The search looks for the biaxial strain in the (010) plane that brings the strain normal to the plane of HfO2 (P2_1/c) to -0.858 % within 0.080 %, using PET-OMAD-S calculations in UPET. Calculations can be run at -1, -0.5, +0.5 and +1 % and at no other settings.

A first run at +0.5 % yields -0.404 %. The current value is too high. Since a crystal that is stretched in a plane usually gets thinner across it, the next run uses +1 %, which gives -0.837 %. That is close enough to -0.858 %, and no further runs are made.